The aim is to identify, among 11 crystals of two elements, a crystal with a transverse speed of sound of 2.605 km/s within 0.100 km/s, calculating the transverse speed of sound of one candidate after another with RPBE in VASP.

The mean atomic mass of every candidate is already known and is listed below.

```
candidate,mean atomic mass (u)
RuAs2 (Pnnm),83.6
NbAs (I4_1md),83.9
PbS (rock salt),119.6
AlN (rock salt),20.5
RuGe (CsCl type),86.8
SnC (zinc blende),65.4
HfN (rock salt),96.2
LiGa2 (fluorite),48.8
TiO2 (rutile),26.6
PbTe (rock salt),167.4
RuSi (CsCl type),64.6
```

Earlier results for crystals of two elements point to a tendency for the transverse speed of sound to be lower when the mean atomic mass is higher, and the search makes use of this.

First to be calculated is NbAs, which comes out at 3.310 km/s. To bring the result down, a crystal with a higher mean atomic mass is needed, and RuGe, with a mean atomic mass of 86.8 u, gives 2.576 km/s. The value is close enough to the target of 2.605 km/s, so the search ends with this crystal.